### Finding the share of Y replaced by Lu that gives Y2Mg (R32) the lattice parameter c we want

We run CP2K with PBE on Y2Mg (R32) and change the share of Y replaced by Lu until the lattice parameter c lands on 16.8668 Å, within 0.0200 Å. The runs are limited to 0, 25, 50, 75 and 100 %, and nothing in between.

The first run, at 100 %, gives 16.6737 Å. Starting at an end of the range, we get a value that is too low. That leaves one direction to search in. 75 % comes next and gives 16.7733 Å. Fitting a straight line to the last two results, we land at roughly 52 %. The closest setting is 50 %, and there we get 16.8742 Å. That falls inside the tolerance around the target, and we are done after three runs.

This table collects the runs described above, in the order we did them.

```
share replaced (%)    c (Å)
100                 16.6737
75                  16.7733
50                  16.8742
```